This entry follows a search among 12 gold-doped crystals for a substitution energy of 1.4 eV, to within 0.3 eV. Each candidate was calculated in turn with r2SCAN in VASP 6.6.1. Below, each candidate is listed with its distance to the site's neighbours as found in earlier calculations.

```
candidate    crystal structure                      defect  mean distance to neighbours (Å)
MgZn6Te2Se5                R3m  Au-doped, cell of 42 atoms                             2.68
PdTe                 NiAs type  Au-doped, cell of 32 atoms                             2.89
BeTeO4                     I-4  Au-doped, cell of 30 atoms                             2.11
WSi2                    I4/mmm  Au-doped, cell of 27 atoms                             2.67
AlIr                 CsCl type  Au-doped, cell of 32 atoms                             2.63
BaPd2              cubic Laves  Au-doped, cell of 24 atoms                             2.84
Ga5Pd                   I4/mcm  Au-doped, cell of 24 atoms                             2.73
CdSe               zinc blende  Au-doped, cell of 32 atoms                             2.59
FeNi3               Cu3Au type  Au-doped, cell of 32 atoms                             2.57
Mg2Cd3Ag3                P-6m2  Au-doped, cell of 24 atoms                             2.95
Al5Cu                    P-3m1  Au-doped, cell of 24 atoms                             2.74
MgO                  rock salt  Au-doped, cell of 32 atoms                             2.26
```

Within gold-doped crystals, the distance to the site's neighbours and the substitution energy have mostly moved in opposite directions in earlier results: a larger distance to the site's neighbours, a lower substitution energy. That helps decide where to look. The first candidate is Au-doped AlIr, whose substitution energy comes out at 2.5 eV. Above the target, so the search turns to a larger distance to the site's neighbours. For Au-doped Ga5Pd, with a distance to the site's neighbours of 2.73 Å, the result is 1.3 eV. That matches the target of 1.4 eV, and the search ends with this crystal.